This study searches 11 crystals of space group Pmm2 for a net spin moment per atom of 0.408 μB within 0.030 μB. Each candidate is evaluated in turn with optB88-vdW as implemented in SIESTA 5.4.2. Structural relaxation was carried out beforehand at the PBEsol level.

The density of states near the Fermi level of each candidate, known from earlier calculations, is listed below.

```
candidate   DOS within 0.2 eV of the Fermi level (states/eV per atom)
Fe2CoNi4Pt                                                      0.678
CoNiPd2                                                         1.052
TiCo2Ag                                                         0.939
MnFe2Ni4Pt                                                      0.963
MnNiPd2                                                         1.143
NiPd2Rh                                                         1.672
Fe2Ni4PtIr                                                      1.012
NiPd2Pt                                                         1.575
Fe2Ni4PdPt                                                      0.788
Co2AgIr                                                         1.114
Co2NiAg                                                         1.175
```

Among crystals of space group Pmm2, previous calculations show that a higher density of states near the Fermi level generally accompanies a smaller net spin moment per atom. The selection is informed by this correlation. The first candidate, MnNiPd2, gives a net spin moment per atom of 1.124 μB. The result is above the target, so NiPd2Rh, with a higher density of states near the Fermi level of 1.672 states/eV per atom, is calculated next and gives 0.420 μB. The result agrees with 0.408 μB within the tolerance, so this crystal is the one sought.